To find a crystal among 11 crystals that contain cadmium with a maximum atomic spin moment of 4.165 μB (within 0.200 μB), I calculated candidates one at a time using PBE in VASP. Based on earlier calculations, the candidates have the following mean nearest-neighbour distance:

| candidate | mean nearest-neighbour distance (Å) |
|---|---|
| CdCu2GeO4 (P-3m1) | 1.9069 |
| MnCdSe2 (R-3m) | 2.7607 |
| MnCdPb2O4 (P4/mmm) | 2.1982 |
| Cd3CoAgPt3 (P4mm) | 2.7892 |
| EuCd2As2 (P-3m1) | 2.8290 |
| MgCdCo2O4 (Pm) | 2.0044 |
| Zn2CdCuO4 (Amm2) | 1.9955 |
| EuLuCdHg (I-4m2) | 3.2726 |
| Mn2ZnCdTe4 (Pm) | 2.7311 |
| Eu2CdHg (Heusler) | 3.3823 |
| Mn2CdSb (P-6m2) | 2.7505 |

Earlier results for crystals that contain cadmium show that those with a larger mean nearest-neighbour distance mostly have a larger maximum atomic spin moment, which helps guide the choice.

Starting with Mn2CdSb, the result is 3.522 μB. Since the result is below the target, I picked EuCd2As2, with a larger mean nearest-neighbour distance of 2.8290 Å, and got 6.599 μB. With the last result too high, MnCdSe2 follows (mean nearest-neighbour distance 2.7607 Å, which is smaller), and it gives 4.255 μB. With that, the search is over, since this crystal meets the target within tolerance.